### Searching crystals that contain lead for a wanted maximum zone-centre phonon frequency without LO shift

Goal: a maximum zone-centre phonon frequency without LO shift of 652.2 cm⁻¹, within 20.0 cm⁻¹, among 10 crystals that contain lead. The maximum zone-centre phonon frequency without LO shift comes from SevenNet-0 calculations in SevenNet 0.13.0, one candidate at a time. The volume per atom of each candidate is known from earlier calculations and is listed below.

```
candidate,structure,volume per atom (Å³)
Lu3PbS4,Pm-3m,21.5
LaTaPb2O6,Fm-3m,16.5
LiPbBO4,I-4,12.3
ZrTiPb2O6,Fm-3m,13.7
Zr3SnPb2O9,P-3m1,15.0
Si3Ge4Pb,P3m1,24.7
CoRePb2O6,I4/m,13.0
BaSrSnPbO6,Pmm2,15.3
Pb6Se5O,C2/m,28.7
ZrAl2PbO6,R32,10.7
```

Among crystals that contain lead, the volume per atom and the maximum zone-centre phonon frequency without LO shift have mostly moved in opposite directions in earlier results: where the volume per atom is larger, the maximum zone-centre phonon frequency without LO shift is usually lower. The search uses this as a guide.

First candidate: Pb6Se5O, with a maximum zone-centre phonon frequency without LO shift of 281.9 cm⁻¹.

Below target. The next choice is Lu3PbS4, with a smaller volume per atom of 21.5 Å³, giving 234.7 cm⁻¹.

Against the tendency, Lu3PbS4 moved the value away from the target. Volume per atom is clearly not all that counts. I continue. Since the value is too low, a smaller volume per atom is needed. ZrAl2PbO6 has 10.7 Å³ and gives 769.9 cm⁻¹.

The last two results, on a straight line, call for a volume per atom near 13.1 Å³. CoRePb2O6 comes closest with 13.0 Å³ and gives 665.6 cm⁻¹.

The target is met by CoRePb2O6, with 665.6 cm⁻¹, after four runs in all.